For TaP (WC type), the biaxial strain in the (11-20) plane giving a mean nearest-neighbour distance of 2.509 Å within 0.002 Å is located with r2SCAN calculations in VASP. Results can be obtained at -2.25, -1.5, -0.75 and 0 % and at no intermediate or additional settings.

At 0 %, a value of 2.533 Å is obtained. It is known that stretching a crystal usually moves its atoms apart. With the current value too high, -0.75 % was therefore chosen next, and 2.520 Å was obtained. A straight line through the last two runs reaches the target at about -1.38 %. The nearest available setting is -1.5 %, which gives 2.508 Å. The target of 2.509 Å is thus met within the tolerance, and the search is concluded after three runs.

The table below gives every run described above, in the sequence in which the runs were carried out.

| strain (%) | mean nearest-neighbour distance (Å) |
|---|---|
| 0 | 2.533 |
| -0.75 | 2.520 |
| -1.5 | 2.508 |